# Which biaxial strain in the (10-10) plane gives the target in-plane stress for KSnAs (P6_3mc)

Using VASP with SCAN, I looked for the biaxial strain in the (10-10) plane at which the in-plane stress of KSnAs (P6_3mc) came to 0.62 GPa, allowing a deviation of 0.10 GPa. Only the settings -2, -1, +1 and +2 % were available for runs, so I could not check anything in between.

I started at -1 %, which gave -0.60 GPa. With the result too low, I used the fact that more stretching needs more tensile stress to pick the side of the next step. +2 % gave 1.10 GPa. Drawing a straight line through the last two results put the target at roughly +1.2 %, so I ran the closest available setting, +1 %. It gave 0.57 GPa. With that run inside the tolerance, the search was complete after three runs.